The task: among 11 films with (111) faces, find one with an electron affinity of 0.64 eV, within 0.10 eV. Each candidate takes a PBE0@PBE calculation in GPAW 26.7.0, run one after another. Before these calculations, the structures had been relaxed with a different method, PBEsol. Earlier calculations give the band gap of each candidate:

```
candidate,crystal structure,film,band gap (eV)
C(111),diamond,"14.4 Å, H-capped",3.934
Si3H(111),–,"9 Å, H-capped, H at the surface",2.348
Si3F(111),–,"9 Å, H-capped, F at the surface",2.145
Si3Cl(111),–,"9 Å, H-capped, Cl at the surface",2.186
Mg4Be2Ge3(111),–,"11 Å, Be at the surface",1.399
Si3Br(111),–,"9 Å, H-capped, Br at the surface",2.156
Li2Se(111),antifluorite,3.4 Å,4.615
SrF2(111),fluorite,10.0 Å,9.195
Mg2Ge(111),–,"11 Å, Mg at the surface",1.531
Ca2OsH6(111),Fm-3m,12.4 Å,4.521
Si(111),diamond,"15.7 Å, H-capped",2.146
```

We can use a trend from earlier results: in films with (111) faces, a larger band gap usually comes with a smaller electron affinity.

First comes Si3Cl(111): 4.20 eV. Too high. We pick a crystal with a larger band gap, Li2Se(111) (4.615 eV), and get 1.11 eV. That is too high, so the next crystal should have a larger band gap: SrF2(111), with 9.195 eV. It gives 0.72 eV. This crystal meets the target within the tolerance, and the search ends after three runs.